Pressure as a handle on the mean nearest-neighbour distance of In2TeS (R-3m)

So, for In2TeS (R-3m), we're looking for the pressure where the mean nearest-neighbour distance comes out at 2.9293 Å, within 0.0010 Å. Each run is a PBE calculation in VASP. Here the choice is fixed in advance: a run is possible at 0, 0.5, 1 and 1.5 GPa and at no other setting.

At 0 GPa, the first calculation comes out at 2.9497 Å.

We are too high at this point. The physics helps here: pressure usually brings the atoms closer together. So we move to 1 GPa, and that gives 2.9293 Å.

That is within the tolerance, so we stop.